Calculations with PBEsol in VASP 6.6.1 determine the biaxial strain in the (0001) plane at which ScZnInO4 (R3m) has a maximum zone-centre phonon frequency without LO shift of 602.6 cm⁻¹, to within 0.8 cm⁻¹. The available settings are limited to 0, +1, +2 and +3 %.

The first run, at 0 %, gives 625.6 cm⁻¹. Run one sat at the edge of the available settings and came out too high. With one side left to search, +2 % is next. Result: 600.6 cm⁻¹. The results at 0 % and +2 % enclose the target, so +1 %, which lies between them, is tried next. Result: 602.5 cm⁻¹. The target is 602.6 cm⁻¹, and this result is within tolerance. The search ends after three runs.